This search runs through 10 crystals that contain lead one by one. It stops at a Young's modulus of 54 GPa, within 5 GPa. All calculations use vdW-DF-C09 in SIESTA 5.4.2.

The table lists the formation energy for each candidate. The values come from earlier calculations.

```
candidate         structure  formation energy (eV/atom)
GePb3C2                Imm2                        1.18
PdPb2                I4/mmm                       −0.14
Sr2PbO4              I4/mmm                       −2.21
PbTiO3     cubic perovskite                       −2.60
CdPbSeS                 R3m                       −0.61
TaPb2BiO6              Pmna                       −1.86
Ba3Al2Pb2              Immm                       −0.54
BaPbO3     cubic perovskite                       −2.00
Ag2PbS2               P-3m1                       −0.37
SnPbO2               P4/nmm                       −1.29
```

Among crystals that contain lead, a higher formation energy mostly goes with a lower Young's modulus. Earlier results show this. The choice of candidate follows it. The first candidate is CdPbSeS. Its Young's modulus comes out at 65 GPa. Too high. Ag2PbS2, with a higher formation energy of −0.37 eV/atom, comes next. It yields 57 GPa. This is the crystal sought. The search ends after two runs.